Tuning the band gap of KAg2AsO4 (I-42m) by thickness of a film with (100) faces

The question is which thickness of a film with (100) faces brings the band gap of KAg2AsO4 (I-42m) to 1.32 eV, within 0.02 eV. It is answered with r2SCAN in the unnamed plane-wave code. Values are available at 5.9, 8.8, 11.8 and 14.7 Å. Other settings have no entries.

Run 1 is at 14.7 Å. The result is 0.92 eV. The first run used a setting at one end of the range. Its result was too low. Only settings on one side are left. The next run uses 11.8 Å and gives 1.00 eV.

The last step helped, but not enough. Next is 8.8 Å. It gives 1.12 eV. Moving further in the same direction, we run at 5.9 Å. This gives 1.33 eV. This is close enough to 1.32 eV. The search is complete.

All runs from this search are listed below in the order they were made.

| thickness (Å) | band gap (eV) |
|---|---|
| 14.7 | 0.92 |
| 11.8 | 1.00 |
| 8.8 | 1.12 |
| 5.9 | 1.33 |